Finding the share of Gd replaced by Y that gives GdScO3 (Pnma) the wanted formation energy

The aim is to locate the share of Gd replaced by Y for which GdScO3 (Pnma) has a formation energy of -3.637 eV/atom, accurate to 0.002 eV/atom, and VASP calculations at the PBEsol level serve this purpose. In practice this question can only be addressed at 0, 25, 50, 75 and 100 %, since these are the only settings at which runs are possible.

At 50 %, the initial calculation yields -3.648 eV/atom. The first value undershoots, and to learn which way to proceed a run at 0 % is added, which gives -3.629 eV/atom. A straight line through the last two runs reaches the target at about 21 %, and the nearest available setting, 25 %, gives -3.638 eV/atom. This value is within the tolerance of the target, so no further runs were needed, and the search was complete after three runs.

Taken together, these calculations are summarized below in the order in which they were made.

| share replaced (%) | formation energy (eV/atom) |
|---|---|
| 50 | -3.648 |
| 0 | -3.629 |
| 25 | -3.638 |